Finding a crystal with the wanted longitudinal speed of sound among crystals of space group P4/mmm that contain antimony

Using MACE-MPA-0 in MACE, we go through 11 crystals of space group P4/mmm that contain antimony one at a time, looking for a longitudinal speed of sound of 3.87 km/s within 0.20 km/s.

The table lists the volume per atom of each candidate, as known from earlier calculations.

```
candidate	volume per atom (Å³)
GaInSb2	26.476
RbKSb2O6	13.361
Li6BiSb	18.288
BaSrBi5Sb	33.225
SbBrO2	20.861
Y2BiSb	31.015
ScPb2SbO6	13.838
Cs2AgSbI6	45.823
Ba2GaSbO6	13.879
LaAl2SbO6	10.934
Ba2TaSbO6	15.630
```

We can use a trend from earlier results. For crystals of space group P4/mmm that contain antimony, the longitudinal speed of sound is mostly lower where the volume per atom is larger. We begin with Ba2TaSbO6, which gives 5.06 km/s. That is too high, so next we take a crystal with a larger volume per atom: SbBrO2, whose volume per atom is 20.861 Å³. It gives 5.48 km/s. The result for SbBrO2 moved away from the target, against the rule of thumb, so the volume per atom is not all that counts. We carry on with the search. Since the result is above the target, we pick Y2BiSb, with a larger volume per atom of 31.015 Å³. Result: 3.81 km/s. That matches 3.87 km/s within the tolerance, so this crystal is our answer.